### A target formation energy among crystals of space group P4mm

Among 14 crystals of space group P4mm I want to find one with a formation energy of -1.216 eV/atom, within 0.100 eV/atom. The formation energy is computed with PBEsol in VASP for one candidate after another.

For each candidate the mean nearest-neighbour distance is already available from earlier calculations. I list them here.

| candidate | mean nearest-neighbour distance (Å) |
|---|---|
| LiSnH3 | 2.020 |
| Al5Ni3CuRu | 2.508 |
| MnCo2Ni2Pt3 | 2.529 |
| Cu3Te2 | 2.603 |
| HfNb2WN2 | 2.183 |
| MgTiO3 | 1.877 |
| Co3Au3Ru2 | 2.556 |
| MnFe2Ni5Pd4 | 2.532 |
| CoNiSi2Ge2 | 2.348 |
| ScBiO3 | 2.057 |
| NaLaTiSnO6 | 2.098 |
| TiCuIrW | 2.581 |
| Sr2SnPbO6 | 2.180 |
| ZrSiPb2O6 | 2.024 |

For crystals of space group P4mm, I know from earlier results that the formation energy mostly rises with the mean nearest-neighbour distance. Where I need a higher formation energy, I pick a candidate whose mean nearest-neighbour distance is larger. My first choice is CoNiSi2Ge2, with a result of -0.379 eV/atom. The result is too high. The next candidate should have a smaller mean nearest-neighbour distance, so I take Sr2SnPbO6, with 2.180 Å, and obtain -1.995 eV/atom. From a linear estimate based on the last two results, the target should lie near a mean nearest-neighbour distance of 2.261 Å. The closest remaining candidate is HfNb2WN2 (2.183 Å). It gives -0.733 eV/atom. I was aiming for -1.216 eV/atom. By the guiding rule and what I have computed, the mean nearest-neighbour distance of the crystal I am after should lie between 2.180 Å and 2.183 Å. None of the remaining candidates sits in that interval, so I end the search. The closest was HfNb2WN2, at -0.733 eV/atom.